### Screening crystals that contain magnesium by volume per atom

Which of 9 crystals that contain magnesium has a volume per atom of 23.01 Å³, within 0.90 Å³? The volume per atom is calculated one candidate at a time with PBEsol in VASP.

The table below gives the known mean atomic mass for each candidate.

| candidate | structure | mean atomic mass (u) |
|---|---|---|
| K2MgZnF6 | P1 | 28 |
| MgSnSb2 | P-4m2 | 97 |
| CaMg | CsCl type | 32 |
| Sr3Mg | Cu3Au type | 72 |
| MgH2 | P-1 | 9 |
| Mg3Cd5O8 | R-3m | 48 |
| Mg3Sb2 | P-3m1 | 63 |
| MgO2 | Pa-3 | 19 |
| MgAu2Se2 | I4/mmm | 115 |

Earlier data on crystals that contain magnesium show a trend. A higher mean atomic mass mostly comes with a larger volume per atom.

The first candidate is CaMg. Its volume per atom comes out at 30.26 Å³. The result exceeds the target. We move to MgO2, with a lower mean atomic mass of 19 u, and get 9.41 Å³. From a straight line through the last two points, the target lies near a mean atomic mass of 27 u. We take K2MgZnF6, at 28 u, and get 13.00 Å³. The search ends without a match. Based on the results so far and the search rule, the wanted crystal should have a mean atomic mass between 28 u and 32 u. No untried candidate falls in that range. The closest result was for CaMg, at 30.26 Å³.